**Looking among crystals that contain aluminium for one with a given volume per atom**

Which of these 9 crystals that contain aluminium has a volume per atom of 12.280 Å³, give or take 0.400 Å³? One candidate at a time, MACE-MPA-0 calculations in MACE answer that. The table lists the known mean atomic mass for each candidate.

| candidate | structure | mean atomic mass (u) |
|---|---|---|
| TiTaNbAl9 | Fmm2 | 47.0 |
| SrAl2Ge2 | P-3m1 | 57.4 |
| AlNi | P2_13 | 42.8 |
| Al3In3As4N2 | P3m1 | 62.8 |
| Al2Ru | antifluorite | 51.7 |
| La3Al3N2O6 | Cm | 44.4 |
| BaAl2Ga2 | Imm2 | 66.1 |
| Al4In4SbAs7 | Pm | 75.8 |
| Mn4AlGaB4 | Cmmm | 36.0 |

For crystals that contain aluminium, earlier results suggest that a higher mean atomic mass usually comes with a larger volume per atom, so the choice follows that trend.

The first candidate is Al4In4SbAs7, and its volume per atom comes out as 26.986 Å³.

That is too high, so a crystal with a lower mean atomic mass comes next: La3Al3N2O6, whose mean atomic mass is 44.4 u. It gives 15.376 Å³.

Based on a straight line through the previous two results, a mean atomic mass of about 36.0 u should do it. That makes Mn4AlGaB4 (36.0 u) the best choice left, and it gives 9.154 Å³.

A straight line through the last two results puts the target at a mean atomic mass of about 40.2 u. Of those left, AlNi comes nearest (42.8 u), and it gives 12.273 Å³.

Close enough: this is the crystal that was wanted.